At which share of Mg replaced by Be does the mean nearest-neighbour distance of MgGeP2 (I-42d) come to 2.282 Å, within 0.008 Å? Calculations with r2SCAN in VASP 6.6.1 answer this. Only the settings 0, 25, 50, 75 and 100 % are available for this search.

At 25 %, the first calculation gives 2.331 Å. Too high so far. Since one run cannot show the direction, the search tries 75 % next, which gives 2.234 Å. The last two runs, joined by a straight line, point to about 50 %. The search takes 50 %, the nearest available, and obtains 2.281 Å. The value falls within the tolerance of the target, which ends the search.